A search of crystals that contain arsenic for a prescribed band gap

One of 12 crystals that contain arsenic is to be identified whose band gap comes to 1.35 eV, within 0.06 eV. The candidates are calculated in turn with PBE+D3(BJ) in VASP. The crystal structures had previously been relaxed with PBE.

The following table lists the candidates together with the mean atomic mass of each, already known.

| candidate | mean atomic mass (u) |
|---|---|
| Ga3AsP2 (Cc) | 57.67 |
| AlGaIn4Sb3As3 (Cm) | 95.50 |
| Ga5As2P3 (R3m) | 59.14 |
| AsPO5 (Cc) | 26.56 |
| Ga4InAs5 (Imm2) | 76.83 |
| AlIn3As4 (Amm2) | 83.89 |
| AlBAs2 (R3m) | 46.91 |
| Al3Ga2As2P3 (Cm) | 46.32 |
| AlGa2SbAs2 (Imm2) | 73.01 |
| GaAlAs2 (P4/mmm) | 61.64 |
| In3SbAs2 (Pm) | 102.68 |
| Al2GaAs3 (Imm2) | 58.08 |

For crystals that contain arsenic, previous calculations indicate that the band gap is mostly smaller where the mean atomic mass is higher. The candidates are selected on this basis.

The first calculation, for AlGaIn4Sb3As3, yields a band gap of 0.00 eV. Since the value is too low, the search moves to a lower mean atomic mass and takes GaAlAs2 (61.64 u), which yields 0.00 eV. Too low a result calls for a lower mean atomic mass. The candidate AsPO5, at 26.56 u, gives 2.81 eV. A straight line through the two latest results reaches the target at a mean atomic mass near 44.79 u. With 46.32 u, Al3Ga2As2P3 is the nearest remaining candidate and gives 1.55 eV. By a linear estimate, the target corresponds to a mean atomic mass of about 49.46 u. The candidate nearest to this, AlBAs2 at 46.91 u, yields 0.44 eV. The search ends without a match. Judging by the results so far and by the rule that guided the search, the wanted crystal should have a mean atomic mass between 46.32 u and 46.91 u, yet none of the untried candidates falls in that interval. The closest result was that of Al3Ga2As2P3, at 1.55 eV.